We want the minimum direct gap of GeBiSbTe4 (single layer) to be 0.95 eV, within 0.01 eV, and vary the strain along the line at right angles to a shortest lattice vector under uniaxial stress to get there. The calculations use PBE in GPAW. Possible runs are restricted to the settings 0, +1, +2 and +4 %.

At 0 % the result is 0.98 eV. Next run: +1 %, which gives 0.97 eV. It was chosen because the first run used a setting at one end of the range and gave too high a value, so all remaining candidates lie on one side. The last step went the right way but not far enough, so the next run is at +4 %, further on. It gives 0.77 eV. With the target between the values at +1 % and +4 %, the next calculation is at +2 %. It gives 0.91 eV. Since +1 % and +2 % are adjacent settings and the target 0.95 eV lies between their results, the search cannot go further. Neither result is within the tolerance. The closer is +1 %, giving 0.97 eV. A linear estimate between the two places the target at roughly +1.3 %.